### Cd2SeS (P3m1): mean nearest-neighbour distance as a function of biaxial strain in the (11-20) plane

Calculations with Stillinger-Weber, performed in LAMMPS, were used to establish at which biaxial strain in the (11-20) plane the mean nearest-neighbour distance of Cd2SeS (P3m1) came to 2.5713 Å within a tolerance of 0.0010 Å. The calculations were restricted to 0, +0.75, +1.5 and +2.25 %, and no other settings were available.

The initial setting was 0 %, for which 2.5523 Å was obtained. The current value was too low, and because stretching a crystal usually moves its atoms apart, the search turned to the side this implied. At +0.75 % the result was 2.5614 Å. A linear estimate put the target at approximately +1.57 %. The closest setting that could be used was +1.5 %, where the result was 2.5707 Å. The search was completed at +1.5 %, where the value of 2.5707 Å met the target.